This search looked for a crystal among 10 crystals that contain nitrogen whose Young's modulus came to 277 GPa within 10 GPa, calculating each candidate in turn with PBE in the unnamed code. The formation energy of each candidate was known from earlier calculations and is listed in the table below.

```json
[
  {"candidate": "GaAlN2 (Pmn2_1)", "formation energy (eV/atom)": -0.903},
  {"candidate": "GaIn2As2N (Imm2)", "formation energy (eV/atom)": -0.017},
  {"candidate": "AlBAsN (P3m1)", "formation energy (eV/atom)": -0.535},
  {"candidate": "AlWMo2N4 (Cm)", "formation energy (eV/atom)": -0.360},
  {"candidate": "ScAlGa4N6 (Cm)", "formation energy (eV/atom)": -0.760},
  {"candidate": "AlGa2As2N (Pm)", "formation energy (eV/atom)": -0.255},
  {"candidate": "Mg3Zn3N4 (P2/m)", "formation energy (eV/atom)": -0.282},
  {"candidate": "Hf3CN2 (I4/mmm)", "formation energy (eV/atom)": -1.486},
  {"candidate": "B6P5N (P31m)", "formation energy (eV/atom)": -0.371},
  {"candidate": "ScInN2 (Fd-3m)", "formation energy (eV/atom)": -0.741}
]
```

Among crystals that contain nitrogen, a higher formation energy had mostly gone with a lower Young's modulus in earlier results, and the candidates were chosen accordingly. Calculation began with AlGa2As2N, whose Young's modulus came out at 115 GPa. The value lay below the target. ScAlGa4N6, with a lower formation energy of -0.760 eV/atom, was calculated next and gave 216 GPa. A linear estimate through the last two results suggested a formation energy near -1.065 eV/atom. The nearest remaining candidate, GaAlN2 at -0.903 eV/atom, yielded 279 GPa. The result matched the target of 277 GPa within the tolerance, so this crystal was the one sought.